We look for the biaxial strain in the (100) plane that brings the mean nearest-neighbour distance of AlInCu2O4 (P2/m) to 1.8909 Å, within 0.0005 Å, calculating each setting with r2SCAN in VASP 6.6.1. Only the settings -1, -0.5, 0, +0.5 and +1 % are available, so the search is limited to these values.

First setting: -1 %. Result: 1.8863 Å. So far the result is too low. We know that stretching a crystal usually moves its atoms apart, so the next run uses -0.5 %. It gives 1.8886 Å. The linear estimate from the last two runs puts the target near 0.00 %. We run at 0 %, the closest setting available, and get 1.8911 Å. The value lies within the tolerance of the target, so no further runs are needed.